Matching a required band gap within a set of crystals that contain tungsten

Using GPAW at the HSE06@PBE level, I search 12 crystals that contain tungsten for a band gap of 1.426 eV, with a tolerance of 0.010 eV, calculating one candidate at a time. For the crystal structures, I relied on a prior relaxation performed with r2SCAN+rVV10.

Each candidate's mean atomic mass is known in advance, as listed in the following table.

| candidate | mean atomic mass (u) |
|---|---|
| WMoS4 (P-6m2) | 68.01 |
| WMo3Se8 (Pmm2) | 91.95 |
| W2Te3S (Cm) | 130.42 |
| WSe2 (P6_3/mmc) | 113.93 |
| W4Te7Se (Cm) | 142.29 |
| WMo3Te5Se3 (Pm) | 112.22 |
| WMoO6 (Pm) | 46.97 |
| WTeSe (Pm) | 130.14 |
| W4TeSe3S4 (Pm) | 102.34 |
| W2MoS6 (P3m1) | 72.89 |
| WMoTeSe3 (Cm) | 107.38 |
| W2Mo2Se7S (P3m1) | 95.37 |

Among crystals that contain tungsten, a higher mean atomic mass has mostly gone with a smaller band gap in earlier results, and I rely on this to choose among the candidates.

1. A first calculation for WMo3Te5Se3 yields 1.234 eV.
2. Too low. A crystal with a lower mean atomic mass comes next, namely W4TeSe3S4 at 102.34 u, which gives 1.353 eV.
3. A linear estimate from the last two points gives a mean atomic mass of about 96.28 u. I therefore calculate W2Mo2Se7S, with 95.37 u the closest remaining, and get 1.067 eV.
4. The result for W2Mo2Se7S moved away from the target, against the rule of thumb, so the mean atomic mass is not all that matters. With the result below the target, I move to WMoS4, whose mean atomic mass of 68.01 u is lower. The calculation gives 1.447 eV.
5. The last two results, joined by a straight line, place the target at a mean atomic mass of roughly 69.52 u. I take W2MoS6, whose mean atomic mass of 72.89 u is closest, and obtain 1.426 eV.

I therefore take this crystal as the one I was looking for, since its result meets the target within the tolerance. In total I made five runs.